For MgZn3O4 (P3m1), which biaxial strain in the (0001) plane gives a strain normal to the plane of 2.7 %, within 0.3 %? I find out by running rigid-ion Morse calculations in LAMMPS 22 Jul 2025. Keep in mind that the calculations cover just -2, -1, +1 and +2 %. Values in between were not computed.

I begin with -1 %, which yields 1.4 %.

With the value too low, I look at what we know: a crystal that is stretched in a plane usually gets thinner across it. This points me to -2 %, and that run gives 2.6 %. This meets the target of 2.7 % within the tolerance, and the search stops.